On the biaxial strain in the (0001) plane required for a prescribed density of HfTe2 (CdI2 type)

We determine the biaxial strain in the (0001) plane at which the density of HfTe2 (CdI2 type) reaches 8.11 g/cm³ to within 0.02 g/cm³, using PBE+D3(BJ) calculations performed with VASP 6.6.1. The set of settings at which runs were possible comprises 0, +1.2, +2.4 and +3.6 % and no others.

At 0 %, the first result is 8.41 g/cm³.

The value obtained so far is too high. Since stretching a crystal usually lowers its density, the next run used +2.4 %, which gave 8.11 g/cm³. With this result inside the tolerance, the search is complete after two runs in total.